## Finding the pressure that gives ZnAg2SnS4 (I-42m) the wanted lattice parameter c

Let's find which pressure brings the lattice parameter c of ZnAg2SnS4 (I-42m) to 12.123 Å, within 0.009 Å. The calculations use r2SCAN in VASP 6.6.1. The set of possible runs is limited to 0, 1.5, 3, 4.5 and 6 GPa.

The first run, at 3 GPa, gives 12.073 Å. The current value is too low. It is known that pressure usually shortens the lattice parameters. Following that, the next setting is 1.5 GPa, with a result of 12.122 Å. This is close enough to the target of 12.123 Å, and we can stop.